**Finding the biaxial strain in the (001) plane that gives HfTiSi2O8 (I-4m2) the in-plane stress we want**

At what biaxial strain in the (001) plane does the in-plane stress of HfTiSi2O8 (I-4m2) reach 3.917 GPa, to within 0.800 GPa? In this example we answer that question with PBE calculations in VASP. You cannot pick any setting you like, though. A run can be carried out at -2.4, -1.2, +1.2 and +2.4 % only.

We begin at −1.2 %, which gives −4.547 GPa.

So far the value is too low. Since more stretching needs more tensile stress, the next setting to try is +1.2 %, which gives 3.879 GPa.

That falls within the tolerance, and the search is complete.